**Search over biaxial strain in its plane for a target electron affinity of PtSnSe4 (single layer)**

For PtSnSe4 (single layer), the biaxial strain in its plane is sought at which the electron affinity equals 4.665 eV to within 0.005 eV. The runs were made in GPAW with PBE. Only the settings -3, -1.5, 0, +1.5 and +3 % are available for the runs.

A first run was made at -1.5 %, giving 4.629 eV. A second run at +1.5 % was needed, because the value was too low and one run alone gives no direction. It yielded 4.676 eV. As the target is enclosed by the runs at -1.5 % and +1.5 %, the setting 0 % between them was chosen. It gave 4.653 eV. The target of 4.665 eV lies between the results for 0 % and +1.5 %, which are neighbouring settings, but neither result is within the tolerance. The closest result, 4.676 eV, is obtained with +1.5 %. A straight line between the two results reaches the target at about +0.8 %.